Question: at which biaxial strain in the (100) plane does the volume per atom of Y2PCl3 (P4/mmm) reach 25.26 Å³, within 0.10 Å³? Calculations with PBEsol in GPAW are used to answer it. Only the following settings can be checked: -4.5, -3, -1.5 and 0 %.

Run 1 was made at 0 % and gave 25.99 Å³. At this stage the value is too high. Given that stretching a crystal usually gives it more volume, -3 % is the setting to try. It returns 24.59 Å³.

From the last two points, a linear estimate places the target at about -1.6 %. The run at -1.5 %, the closest setting, returns 25.28 Å³. The result meets the target (25.26 Å³) within tolerance. Search complete.